For BP (wurtzite), the biaxial strain in the (11-20) plane is to be found at which the minimum direct gap equals 2.99 eV to within 0.01 eV. The question is answered by calculations with SCAN, using GPAW 26.7.0. No settings other than 0, +0.8, +1.6 and +2.4 % were considered in the calculations.

First, a run at 0 % is performed, giving 3.06 eV.

A value that was too high was obtained in the first run, which used one of the two extreme settings. The remaining candidates all lay on one side, and +0.8 % was taken next. The result was 2.99 eV. This meets the target: at +0.8 %, 2.99 eV is obtained. In total, two runs were made.